## Adjustment of thickness of a film with (11-20) faces to obtain a prescribed band gap for MgZnSeS (P3m1)

The target is a band gap of 2.449 eV for MgZnSeS (P3m1), with an accepted deviation of 0.020 eV. The required thickness of a film with (11-20) faces is found from a series of PBE calculations in the unnamed plane-wave code. The available settings are limited to 6, 8.1, 10.1 and 12.1 Å, and no runs are possible at other values.

At 8.1 Å, a value of 2.591 eV is obtained in the first run.

This value is above the target. Since the direction of the required change cannot be inferred from a single run, a second run is made at 10.1 Å, which gives 2.442 eV.

This is within the tolerance around the target of 2.449 eV, and the search is ended after two runs.